Matching a required band gap within crystals of two elements

This entry searches 12 crystals of two elements for a band gap of 1.3 eV within 0.1 eV, calculating one candidate at a time by HSE06+D3(BJ) in the unnamed code. The structures used here had been relaxed beforehand with PBE+D3(BJ), not with the method of the calculations themselves. The mean atomic mass of each candidate is already known and is listed below.

```
candidate    structure  mean atomic mass (u)
SnO             Pmn2_1                 67.35
ZnSe            P4/nmm                 72.18
ZnO        zinc blende                 40.69
ZnO           P6_3/mmc                 40.69
ZnO           wurtzite                 40.69
ZnO           P4_2/mnm                 40.69
TaO2          P6_3/mmc                 70.98
As2S3             C2/m                 49.20
As2Se3            C2/m                 77.35
WO2           P6_3/mmc                 71.95
NbO2          P6_3/mmc                 41.63
ScCl3              R-3                 37.83
```

Among crystals of two elements, a higher mean atomic mass has mostly gone with a smaller band gap in earlier results. I let this guide which candidate to try.

The first candidate is ZnO (P4_2/mnm), and its band gap comes out as 2.5 eV. Since the result lies above the target, I choose a candidate with a higher mean atomic mass. It is As2S3 (49.20 u), and the result is 1.4 eV. So this is the crystal the search was meant to find.